Using pressure to adjust the mean nearest-neighbour distance of MgSnO2 (P4mm)

Our task is to find the pressure that brings the mean nearest-neighbour distance of MgSnO2 (P4mm) to 2.0261 Å, within 0.0005 Å. Each trial is a calculation with LDA, run in VASP 6.6.1. Not every setting can be computed. The runs are limited to 0, 1, 2 and 4 GPa.

Our first run is at 1 GPa. It yields 2.0229 Å. Here the result is too low. Since pressure usually brings the atoms closer together, we can tell where to look rather than guess. The next run uses 0 GPa, and it yields 2.0260 Å. This is within the tolerance of the target, so the search ends after two runs.